To find out which share of O replaced by F brought the lattice parameter c of SnO2 (rutile) to 3.372 Å (within 0.007 Å), I did a series of calculations in UPET with PET-OMat-S. The calculations could only be run at 0, 6.25, 12.5 and 25 %.

Starting at 12.5 %, I got 3.308 Å. Too low, and one point was not enough to know the direction. A second run at 25 % gave 3.374 Å. With that run inside the tolerance, the search was complete after two runs. If one interpolates between the runs, 3.372 Å exactly would fall at about 24.62 %.